# Shear strain between [110] and [001] as a route to a target mean nearest-neighbour distance in SiO2 (rutile)

This search looks for the shear strain between [110] and [001] at which the mean nearest-neighbour distance of SiO2 (rutile) equals 1.7591 Å, to within 0.0008 Å. All runs are done with PBE in VASP 6.6.1. The search is limited to the settings 0, +1.5, +3 and +4.5 %, since runs are possible there and nowhere else.

At +3 %, the first value is 1.7644 Å. The value lies above the target. Since the direction is not yet known, a second run follows at +4.5 %. It gives 1.7591 Å. That lies within the tolerance around the target of 1.7591 Å. The search stops here.